On the dependence of the minimum optical phonon frequency of ZnCd3S4 (P-43m) on pressure

At which pressure does the minimum optical phonon frequency of ZnCd3S4 (P-43m) reach 46 cm⁻¹, within 1 cm⁻¹? Calculations with LDA in Quantum ESPRESSO are used to answer this. Calculations are available at 0, 1.5, 3, 4.5 and 6 GPa and at no other settings.

At 0 GPa, the starting point, the result is 54 cm⁻¹. The first run was placed at one end of the range of settings, and its result came out too high. Only settings on one side are left to try, so the search moves to 1.5 GPa, which gives 50 cm⁻¹.

Drawing a straight line through the two latest points, one expects the target at roughly 3.0 GPa. At 3 GPa, the nearest setting available, the calculation gives 46 cm⁻¹. That is close enough to the target of 46 cm⁻¹, so no further run is needed.